Which biaxial strain in the (0001) plane gives BAs (wurtzite) a band gap of 1.245 eV, within 0.009 eV? Calculations with PBE, carried out in PySCF 2.15.1, settle this. Runs can be carried out at -2, -1, 0, +1 and +2 %, and at no other setting.

The initial run is made at 0 % and gives 1.201 eV. The result lies below the target. A single run gives no direction, so the next run is at −2 %. This yields 1.283 eV. Drawing a straight line through the two latest points places the target near −1.1 %. The run is made at −1 %, the nearest available setting, and gives 1.245 eV. This result is within the tolerance. No further run is needed.